## Biaxial strain in the (001) plane as a control on the product of resistivity and mean free path of ZrN (rock salt)

To determine the biaxial strain in the (001) plane that gives ZrN (rock salt) a product of resistivity and mean free path of 6.80 ×10⁻¹⁶ Ω m² (within 0.02 ×10⁻¹⁶ Ω m²), I performed calculations with r2SCAN in the unnamed code. Calculations are available only at the following settings: 0, +1.2, +2.4 and +3.6 %.

A first calculation at 0 % yields 6.66 ×10⁻¹⁶ Ω m². I began at one end of the range of settings, and the result there was too low. All remaining candidates lie on the opposite side, so the second run uses +2.4 %. It gives 6.95 ×10⁻¹⁶ Ω m².

A straight line through the last two runs reaches the target at about +1.2 %. The nearest available setting is +1.2 %, and there I obtain 6.81 ×10⁻¹⁶ Ω m². That is close enough to 6.80 ×10⁻¹⁶ Ω m², and the search is complete.

I summarise the runs of this section in the table below, keeping the order in which they were done.

```
strain (%)	resistivity × mean free path (×10⁻¹⁶ Ω m²)
0	6.66
2.4	6.95
1.2	6.81
```